Target effective hole mass in crystals of three elements

Which of 9 crystals of three elements has an effective hole mass of 0.559 mₑ, within 0.010 mₑ? We calculate the effective hole mass for one candidate at a time with PBEsol in the unnamed plane-wave code.

The table lists the minimum direct gap of each candidate from earlier calculations.

```
candidate  structure  minimum direct gap (eV)
ZnPbS2         P-4m2                      1.5
BaAg2O2     I4_1/amd                      1.9
Al5GaP6           Cm                      1.6
Al2CdTe4       P-42m                      1.5
YAlN2           C2/m                      0.7
Pb4Se3S        P-6m2                      1.0
MgWN2       P6_3/mmc                      1.7
Si7GeC8           Pm                      1.9
Cd5Te4Se         R3m                      0.3
```

Earlier results for crystals of three elements show that those with a larger minimum direct gap mostly have a larger effective hole mass. This guides the choice.

The first candidate is Al5GaP6. Its effective hole mass comes out as 0.316 mₑ. This is too low. So a crystal with a larger minimum direct gap is next: BaAg2O2, with 1.9 eV. It gives 0.561 mₑ. This is the one that was looked for. The search stops after two runs.